At what pressure is the lattice parameter c of AlGaSbAs (P3m1) equal to 6.826 Å, within 0.003 Å? PBEsol calculations in VASP 6.6.1 give the answer. The search is limited to 0, 0.5, 1 and 1.5 GPa, as runs at other settings are not possible.

At 0 GPa the result is 6.861 Å. So far the result is too high. Because pressure usually shortens the lattice parameters, the search moves to 0.5 GPa, which gives 6.844 Å.

A straight line through the last two runs reaches the target at about 1.03 GPa. The nearest available setting is 1 GPa, which gives 6.826 Å. This meets the target of 6.826 Å within the tolerance, and the search ends after three runs.